**Finding the share of Y replaced by In that gives YCuO2 (R-3m) a target lattice parameter c**

Which share of Y replaced by In brings the lattice parameter c of YCuO2 (R-3m) to 16.89 Å, give or take 0.02 Å? The answer comes from PBEsol calculations in the unnamed code. Results are available for 0, 33.3, 66.7 and 100 %, and nowhere in between.

The first run, at 33.3 %, gives 17.00 Å. At this point the value is too high. To find out which way to go, a run at 100 % is added, and it gives 17.26 Å.

The last two runs, joined by a straight line, point to about 5 %. The nearest setting available is 0 %, and it gives 16.89 Å. Since this lies within the tolerance of the target, no further runs are needed.